Target: an elastic constant C11 of 114 GPa, within 10 GPa. Candidates: 11 crystals of three elements. Each is calculated in turn with MACE-MPA-0+D3(BJ), using MACE 0.3.16. The mean nearest-neighbour distance of each candidate is known from earlier calculations and listed below.

| candidate | structure | mean nearest-neighbour distance (Å) |
|---|---|---|
| Mg3H4O5 | P-3m1 | 1.346 |
| TiSn4S10 | P-3m1 | 2.545 |
| Ga2BiN3 | P3m1 | 2.050 |
| In3AsP2 | I-4m2 | 2.579 |
| NaNbO3 | P4/mbm | 2.102 |
| SrZrO3 | P4/mbm | 2.211 |
| LuTaO4 | I-4m2 | 2.014 |
| Hf3TiO8 | P-43m | 2.001 |
| Ga3In5Se8 | P3m1 | 2.595 |
| Sr3ZnO4 | Pm-3m | 2.500 |
| NaTlSe2 | R-3m | 2.888 |

In earlier results for crystals of three elements, mean nearest-neighbour distances and elastic constants C11 mostly move in opposite directions. A larger mean nearest-neighbour distance thus suggests a lower elastic constant C11. First candidate: Ga3In5Se8, with 74 GPa. Since the value is too low, the next candidate has a smaller mean nearest-neighbour distance: Sr3ZnO4, with 2.500 Å. Result: 204 GPa. The last two results give a linear estimate of about 2.566 Å for the mean nearest-neighbour distance. Among the rest, In3AsP2 (2.579 Å) is nearest. It gives 110 GPa. That is the crystal we were looking for, found after three runs.